A search over the biaxial strain in the (001) plane for the minimum optical phonon frequency of Ga2Cu (P4/mmm)

The minimum optical phonon frequency of Ga2Cu (P4/mmm) depends on the biaxial strain in the (001) plane, and the task is to find the setting at which it equals 76 cm⁻¹ within 1 cm⁻¹. All calculations use r2SCAN in VASP. The calculations are possible at the settings 0, +1.5, +3 and +4.5 % and at no others.

Starting at +4.5 %, the calculation returns 82 cm⁻¹. With the first run at an extreme setting and its value too high, all remaining choices lay on one side. Of these, +1.5 % was taken next. Its result was 76 cm⁻¹. This is within the tolerance, and the search ends here after two runs.